### Control of volume per atom in Ti3Nb3C4 (P-3m1) by pressure

This study identifies, by calculation, the pressure required for the volume per atom of Ti3Nb3C4 (P-3m1) to equal 12.65 Å³ within 0.03 Å³. All runs use r2SCAN as implemented in VASP. Runs are available exclusively at 0, 2.5, 5 and 10 GPa, and no intermediate settings were examined.

An initial run at 0 GPa yields 12.83 Å³. The present value is too high. Because pressure lowers the volume per atom, the appropriate next setting is 2.5 GPa, and this yields 12.66 Å³. Agreement with 12.65 Å³ is thus achieved within the tolerance, concluding the search after two runs.